For Ba2LaNbO6 (C2/m), the task is to find the biaxial strain in the (001) plane at which the density equals 6.120 g/cm³ to within 0.009 g/cm³. The runs below are PBE calculations done in SIESTA. Keep in mind that the settings are fixed in advance. Only -3, -2, -1 and 0 % can be used.

The first run, at 0 %, gives 6.058 g/cm³. To correct a value that is too low, we use the fact that stretching a crystal usually lowers its density. This leads to -2 %, and the run gives 6.182 g/cm³. From the last two runs, a linear estimate gives about -1.0 %. The run at -1 %, the nearest setting available, yields 6.120 g/cm³. With this result close enough to 6.120 g/cm³, the search ends after three runs.

The table below lists all the runs described above, in the order in which they were carried out.

| strain (%) | density (g/cm³) |
|---|---|
| 0 | 6.058 |
| -2 | 6.182 |
| -1 | 6.120 |